At which share of Ge replaced by Sn does the mean nearest-neighbour distance of Ga2Co3Ge2 (Immm) reach 2.4809 Å, within 0.0050 Å? Answered by PET-OMat-S calculations in UPET. Choice of setting is restricted to 0, 25, 50, 75 and 100 %.

The first setting, 25 %, gives 2.4338 Å.

Too low. A second run at 75 % shows which way to go. It gives 2.4808 Å.

This meets the target: 75 %, with 2.4808 Å, after two runs.